## A search among hydrogen interstitials for a given defect formation energy

The goal is a defect formation energy of 0.652 eV, within 0.100 eV. We test 13 hydrogen interstitials one by one, using SevenNet-0+D3(BJ) in SevenNet.

For each candidate, the maximum shift of a host atom is known from earlier calculations. The values are as follows.

```
candidate  crystal structure                            defect  max. shift of a host atom (Å)
GeO2                P4_2/mnm  H interstitial, cell of 25 atoms                          0.248
La4Ti3O12                R-3  H interstitial, cell of 39 atoms                          0.224
SrHfO3                  Pnma  H interstitial, cell of 41 atoms                          0.145
CaF2                fluorite  H interstitial, cell of 25 atoms                          0.030
WSe2                P6_3/mmc  H interstitial, cell of 25 atoms                          0.054
NaF                rock salt  H interstitial, cell of 33 atoms                          0.120
HfO2                  P2_1/c  H interstitial, cell of 25 atoms                          0.186
GaIn2N3                 P3m1  H interstitial, cell of 37 atoms                          0.594
ZrHf3S8                P-3m1  H interstitial, cell of 37 atoms                          0.132
Mo4SeS7                 P3m1  H interstitial, cell of 49 atoms                          0.105
K4PtGeF12              P-3m1  H interstitial, cell of 37 atoms                          0.541
Sr6AlGaN6                P-6  H interstitial, cell of 29 atoms                          0.307
Si5GeN8                  I-4  H interstitial, cell of 29 atoms                          0.114
```

Earlier results for hydrogen interstitials show that a larger maximum shift of a host atom mostly goes with a lower defect formation energy. This guides the choice. The first candidate is the H interstitial in GaIn2N3. Its defect formation energy comes out at 0.218 eV. Since the value is too low, we try the H interstitial in K4PtGeF12. Its maximum shift of a host atom of 0.541 Å is smaller. The result is −0.608 eV. The result for the H interstitial in K4PtGeF12 moved away from the target, against the rule of thumb. So maximum shift of a host atom is not all that counts. The search goes on. Since the value is too low, we try the H interstitial in GeO2. Its maximum shift of a host atom of 0.248 Å is smaller. The result is 0.588 eV. This crystal matches the target of 0.652 eV. No further candidates are needed.